Runs with PET-MAD-S 1.6 in UPET 0.3.1 determine at which strain along [001] under uniaxial stress the volume per atom of ScAlGa4N6 (Cm) equals 11.51 Å³, within 0.01 Å³. For this question, the workflow performs runs at -3.6, -2.4, -1.2 and 0 % and at no intermediate setting.

We start at 0 % and obtain 11.69 Å³. The value so far is too high. Since stretching a crystal usually gives it more volume, the search moves to -1.2 %, which gives 11.63 Å³. From a linear estimate on the last two points, the target lies at about -3.6 %. The run at the nearest setting, -3.6 %, gives 11.52 Å³. The search ends at -3.6 % with 11.52 Å³, close enough to 11.51 Å³, after three runs.